## The energy above the bulk of sheets that contain germanium and the choice of one crystal to match a target

Out of 11 sheets that contain germanium, the aim was to find one with an energy above the bulk of 0.804 J/m², allowing 0.020 J/m². Candidates were calculated one after another with MACE-MPA-0+D3(BJ) in MACE. Each candidate's mean nearest-neighbour distance had been calculated earlier. The values were as follows.

```
candidate           form  mean nearest-neighbour distance (Å)
NaGeI3          2 layers                                2.813
GeSeS       single layer                                2.470
GeSnSe2S2   single layer                                2.521
Cr2SiGeTe6      2 layers                                2.556
Hg2GeO4         2 layers                                1.857
GaGeTe          2 layers                                2.514
Ge2CO2          5 layers                                1.863
GePbAs2     single layer                                2.582
Ge2AsP          2 layers                                2.401
Ge3Sb2O9        2 layers                                1.792
Ge3As2P         2 layers                                2.404
```

Among sheets that contain germanium, earlier results showed that the energy above the bulk was mostly lower where the mean nearest-neighbour distance was larger. The search followed this trend.

The first candidate was Cr2SiGeTe6, whose energy above the bulk came out as 0.466 J/m². Since the value was below the target, the search moved to a smaller mean nearest-neighbour distance with Ge2CO2, at 1.863 Å, which gave 0.790 J/m². The result was within the tolerance of the target, which identified this crystal as the one sought.